At which pressure does the lattice parameter a of TiN (rock salt) come to 4.154 Å, within 0.003 Å? This was determined from GFN1-xTB calculations in tblite. Within this study, runs can be made at 0, 3, 6 and 12 GPa and at no other setting.

Our initial setting of 0 GPa gives 4.187 Å.

At this stage the result was too high. It is known that pressure usually shortens the lattice parameters, so 6 GPa was chosen next, giving 4.153 Å. No further settings were tried, as this value falls within the tolerance. The search thus required two runs.